For Ba2TiSnO6 (P4/mmm), runs with MACE-MPA-0 in MACE were used to locate the biaxial strain in the (110) plane that gives a mean nearest-neighbour distance of 2.167 Å ± 0.002 Å. Results exist for the settings -2, -1, 0, +1 and +2 % only. Intermediate settings were not computed.

The run at 0 %, the first of the series, gives 2.196 Å. As stretching a crystal usually moves its atoms apart, and the value obtained so far was too high, the search continued with -1 %. The result was 2.183 Å. From the last two points, a linear estimate puts the target at roughly -2.2 %. The nearest setting is -2 %, where the result is 2.168 Å. This value lies within the tolerance of the target, and the search stops after three runs.

All of the runs described in this section appear in the table below, ordered as they were performed.

| strain (%) | mean nearest-neighbour distance (Å) |
|---|---|
| 0 | 2.196 |
| -1 | 2.183 |
| -2 | 2.168 |